Among 14 sheets that contain tellurium, the target is an interlayer binding energy of 0.1894 J/m² to within 0.0050 J/m². Calculations use r2SCAN+D3(BJ) in VASP 6.6.1 and treat one candidate at a time.

Earlier calculations already provide the layer spacing for each candidate. These values are:

```
candidate	form	layer spacing (Å)
BiSbTe2S	parallel, Te over S	11.007
Bi2TeSe2	turned 180°, Se over Se	11.009
BiSbTeSe2	parallel, Se over Se	10.888
SnTeS	turned 180°, Te over S	7.113
Bi2Te2S	turned 180°, Te over S	10.258
ScSbTe3	parallel, Te over Sb	10.430
GaInTe2	parallel, Te over a hollow	8.741
Bi2Te2Se	turned 180°, Te over Te	10.340
Sb2TeSe2	parallel, Se over Se	10.788
Ga2TeSe	turned 180°, Se over a hollow	8.260
BiSbTe2Se	turned 180°, Te over Sb	10.320
HfTeSe	turned 180°, Se over Te	7.162
ZnSnTe2	parallel, Te over a hollow	8.443
MoTeS	parallel, Te over a hollow	6.577
```

The search draws on a trend seen earlier for sheets that contain tellurium: a larger layer spacing mostly comes with a lower interlayer binding energy.

The search begins with Bi2Te2Se, which gives 0.3072 J/m². Above target, so the search moves to Bi2TeSe2, with a larger layer spacing (11.009 Å), and obtains 0.1723 J/m². Linear estimate from the last two results: a layer spacing of about 10.924 Å. Nearest remaining candidate: BiSbTeSe2 (10.888 Å). Result: 0.1835 J/m². Below target, so the search moves to Sb2TeSe2, with a smaller layer spacing (10.788 Å), and obtains 0.1888 J/m². The search therefore ends: this is the crystal sought.